Search over share of Zr replaced by Hf for the lattice parameter a of Zr2CN (R-3m)

At which share of Zr replaced by Hf does Zr2CN (R-3m) have a lattice parameter a of 3.2898 Å, within 0.0006 Å? To be answered by PET-OMat-S calculations in UPET 0.3.1. Runs are available only at 0, 7.14, 12.5 and 25 %.

The first calculation, at 0 %, gives 3.2929 Å. Result of the first run is above the target. That run already sat at the limit of the range, so the search can only move one way. 12.5 % gives 3.2877 Å. A line through the last two results gives about 7.5 %. Nearest setting is 7.14 %, result 3.2900 Å. That meets the tolerance. No further runs needed.